Which of these 12 crystals that contain sulfur has a refractive index of 2.1, to within 0.1? We find out by calculating candidates one after another with PBEsol in VASP. Here is the minimum direct gap of each candidate, taken from earlier calculations:

| candidate | structure | minimum direct gap (eV) |
|---|---|---|
| Be3Cd3SeS5 | P3m1 | 1.613 |
| SrCa2S3 | P-3m1 | 2.881 |
| Mg6TeSO12 | R-3 | 2.977 |
| Mg2SeS | P6_3mc | 2.648 |
| Mg2SO | P4/mmm | 3.119 |
| NbAg3S4 | P-43m | 1.993 |
| AlGaS3 | Cc | 2.208 |
| Be2GaCuS4 | I-42m | 2.378 |
| Cu2SiS3 | Cmc2_1 | 1.480 |
| AlAgSiS4 | I-4 | 3.009 |
| Ga2Se2S | Imm2 | 1.311 |
| BaSO4 | Cmcm | 5.803 |

Earlier work on crystals that contain sulfur gives a useful rule of thumb: larger minimum direct gap, mostly lower refractive index. That is what steers the next pick.

1. Our first run is on Cu2SiS3, which gives 3.0.
2. The result is above target, so a larger minimum direct gap is called for. Mg2SO has 3.119 eV and comes out at 2.1.

The search is done, since this crystal is the match. Total: two runs.